We seek the share of Si replaced by Sn at which Si3Ge3N8 (P-6) attains a mean nearest-neighbour distance of 1.7631 Å to within 0.0070 Å, determining it through PBEsol calculations in VASP. It should be kept in mind that the available settings are limited to 0, 33.3, 66.7 and 100 %.

Starting at 66.7 %, one obtains 1.8374 Å. The result exceeds the target, but one run alone does not reveal which way to move, so a further calculation at 0 % follows and gives 1.7657 Å. The result is therefore close enough to the target, and the search concluded after two runs.